This entry records a search over biaxial strain in the (010) plane for Zr2TiNbSi2C2 (Pmm2). The target is a density of 5.380 g/cm³, within 0.009 g/cm³, and each run is a MACE-MPA-0 calculation in MACE. The available runs cover -0.8, 0, +0.8 and +1.6 % and nothing in between.

My first calculation is at 0 %. It gives 5.498 g/cm³.

At this point the value was too high, and it is known that stretching a crystal usually lowers its density. Following that, I tried +0.8 %, which gave 5.438 g/cm³.

By a linear estimate from the last two runs, the target lies near +1.57 %. I run the closest available setting, +1.6 %, and get 5.379 g/cm³.

This lies close enough to the target of 5.380 g/cm³, and I stopped after three runs.